### Target density among crystals of space group P-1

Among 15 crystals of space group P-1, one with a density of 17.985 g/cm³, within 0.200 g/cm³, is sought. Candidates are calculated one at a time with PBE in SIESTA.

Already known for all candidates is the mean atomic mass:

```
candidate      mean atomic mass (u)
KMoS2                            50
Hf4ZnAlGa5Ag                    105
SiGe2SnO8                        35
Hf4ZnAl4Ga2Ag                    95
Hf4ZnAl2Ga4Ag                   102
Zn2PHO5                          27
La4Sc3InO12                      50
VW2MoSi8                         62
MgGe2O5                          31
Hf2SiSnO8                        53
K2AgAuO4                         56
La4ScIn3O12                      57
AlCu                             45
TaW12Mo                         177
Y2TaNbO8                         48
```

In earlier results for crystals of space group P-1, the density is mostly higher where the mean atomic mass is higher. Candidates are chosen accordingly. For VW2MoSi8, the first candidate, the density is 7.564 g/cm³. To bring the value up, TaW12Mo with a higher mean atomic mass (177 u) is calculated next: 18.097 g/cm³. This crystal meets the target 17.985 g/cm³ within the tolerance and ends the search after two runs.